## Finding the biaxial strain in the (0001) plane at which Cd4HgTe5 (R3m) has the required in-plane stress

For Cd4HgTe5 (R3m), the biaxial strain in the (0001) plane that gives an in-plane stress of 1.09 GPa, within 0.10 GPa, is sought here with PBEsol in VASP. The accessible settings are limited to -1.6, -0.8, +0.8 and +1.6 %, and no intermediate values can be run.

The first run, at -0.8 %, gives -0.59 GPa.
So far the result is too low, and more stretching needs more tensile stress. This points to +1.6 % as the next setting, which yields 1.13 GPa.
This is within the tolerance of the target, and the search ends.